Among 13 crystals that contain aluminium, a crystal with a minimum direct gap of 1.934 eV within 0.070 eV is sought. The candidates are calculated one after another with LDA in GPAW. The following table lists the candidates together with their volume per atom, taken from earlier calculations.

```
candidate           volume per atom (Å³)
Al4SbAs3 (Amm2)                     23.8
ZnAlPS (R3m)                        19.3
Al2GaSb2P (Imm2)                    25.2
Al2GaBAs4 (P-42m)                   19.9
Al4Bi2SbAs (P-42m)                  28.0
Y2AlInN4 (P3m1)                     14.9
AlTlSe2 (I4/mcm)                    24.2
AlGa3P4 (P3m1)                      20.1
AlAuS2 (R-3m)                       18.6
Al2InAsP2 (I-4m2)                   22.3
La2ScAlO6 (P4/mmm)                  11.6
AlIn2Sb3 (Imm2)                     31.5
LaTiAlSnO6 (F-43m)                  11.0
```

In earlier results for crystals that contain aluminium, crystals with a larger volume per atom were mostly found to have a smaller minimum direct gap, and this was taken into account in choosing the next candidate.

1. Calculation of LaTiAlSnO6 as the first candidate yields 2.086 eV.
2. This result is too high, so a crystal with a larger volume per atom is taken next: La2ScAlO6, with a volume per atom of 11.6 Å³. It gives 2.865 eV.
3. Contrary to expectation, the calculation of La2ScAlO6 moves the result away from the target. The volume per atom is thus not all that counts, and the search is continued. To lower the result, a crystal with a larger volume per atom is selected: AlAuS2 (18.6 Å³). Its calculation yields 1.913 eV.

This crystal is therefore the one that was sought, and the search was concluded after three runs.